**Finding the strain along [001] under uniaxial stress that gives VPt (Pmma) the wanted Fermi velocity**

So, for VPt (Pmma), we're looking for the strain along [001] under uniaxial stress where the Fermi velocity comes out at 2.86 ×10⁵ m/s, within 0.01 ×10⁵ m/s. Each run is an rVV10 calculation in Quantum ESPRESSO 7.5. Our options for the calculation are 0, +1.5, +3 and +4.5 %. Any answer has to be one of these.

First we try 0 %, which gives 2.99 ×10⁵ m/s. Look at where we started: an end of the range, and the value was already too high. Only one direction is left, so we go to +3 %, which gives 2.92 ×10⁵ m/s.

From a linear estimate based on the last two runs, the target should be near +5.6 %, so the next run is at +4.5 %, the nearest available, giving 2.87 ×10⁵ m/s. Close enough to 2.86 ×10⁵ m/s, and the search ends after three runs.